**Tuning the maximum zone-centre phonon frequency without LO shift of Al2SeS (single layer) by biaxial strain in its plane**

This section determines the biaxial strain in its plane for which Al2SeS (single layer) has a maximum zone-centre phonon frequency without LO shift of 471.6 cm⁻¹, with a tolerance of 1.0 cm⁻¹. The calculations were done with GPAW at the PBE level. Runs are limited to -2, -1, 0, +1 and +2 %.

A first calculation at 0 % yields 466.1 cm⁻¹. The value lies below the target. To fix the direction, a further run at +2 % is made. It gives 455.3 cm⁻¹. A straight line through the last two runs reaches the target at about −1.0 %. The nearest available setting is −1 %, which gives 471.8 cm⁻¹. This is within the tolerance, and the search ends.